The target is a volume per atom of 12.110 Å³ ± 0.020 Å³ for Co2Ni2Pd (R-3m). The required biaxial strain in the (0001) plane is found from EAM runs in LAMMPS. The accessible settings are restricted to -1, 0, +1 and +2 %.

The run at 0 % returns 11.955 Å³. Because stretching a crystal usually gives it more volume, a value that is too low points to +1 %. It gives 12.109 Å³. This is within tolerance, and the search ends.